### Mean nearest-neighbour distance among crystals that contain bismuth

The target is a mean nearest-neighbour distance of 1.4876 Å, within 0.0500 Å. The candidates are 10 crystals that contain bismuth. They are calculated one after the other with PBEsol in CP2K.

The table lists the mean atomic mass of each candidate, which is already known:

| candidate | structure | mean atomic mass (u) |
|---|---|---|
| Sr4Bi2O | I4/mmm | 112.1 |
| La4Bi3Sb | Pm-3m | 163.0 |
| TiBiO3 | R-3c | 61.0 |
| Cs3Bi2Br9 | P-3m1 | 109.7 |
| Os2Bi2O7 | Fd-3m | 82.8 |
| B3BiO6 | C2 | 33.7 |
| Ag3Bi2 | P-3m1 | 148.3 |
| Bi2TeO2 | I4/mmm | 115.5 |
| Pb3Bi2 | P-3m1 | 207.9 |
| K2CuBiBr6 | Fm-3m | 83.0 |

We rely on a trend seen in crystals that contain bismuth. There, the mean nearest-neighbour distance is mostly larger when the mean atomic mass is higher. The trend applies only to crystals that contain bismuth.

We start with Os2Bi2O7, which gives 2.0617 Å.

This is too high. The next candidate should have a lower mean atomic mass. B3BiO6, at 33.7 u, gives 1.4638 Å.

Its result lies within the tolerance of the target value, 1.4876 Å. This crystal is the one sought.